## Reaching a target change in volume per atom in Ni5Ge3 (C2/c) by varying the pressure

Which pressure gives Ni5Ge3 (C2/c) a change in volume per atom of -5.8 %, within 0.3 %? We find out by calculation with PW91 in SIESTA. Runs are available only at 5, 10, 15 and 20 GPa.

The first run, at 20 GPa, gives -9.6 %. The search starts at the edge of the range of settings. That first value is already too low. So every remaining candidate lies on one side. Next comes 15 GPa. The result is -7.6 %.

Fitting a straight line to the last two runs gives about 10.5 GPa. So the next run is at 10 GPa. It gives -5.6 %. This meets the target within the tolerance. The search took three runs.

The table lists every run described above, in the order in which it was made.

| pressure (GPa) | change in volume (%) |
|---|---|
| 20 | -9.6 |
| 15 | -7.6 |
| 10 | -5.6 |